For MgCd2Te2Se (Cm), we look for the thickness of a film with (010) faces that gives a mean nearest-neighbour distance of 2.6476 Å (within 0.0008 Å). Calculations with r2SCAN in VASP will tell us. Runs are possible at 4.5, 6.7, 9 and 11.2 Å, and at no other setting.

We begin with a run at 11.2 Å. It returns 2.6531 Å. We started at the extreme setting. The value was too high. So we can only move in one direction, and 6.7 Å comes next. It gives 2.6452 Å. The target lies between the results at 6.7 Å and 11.2 Å. So we try 9 Å, which lies between them. It gives 2.6471 Å. This is close enough to the target of 2.6476 Å. We stop here.

Below, each run appears once, in the order in which it was made.

```
thickness (Å)  mean nearest-neighbour distance (Å)
11.2                                        2.6531
6.7                                         2.6452
9                                           2.6471
```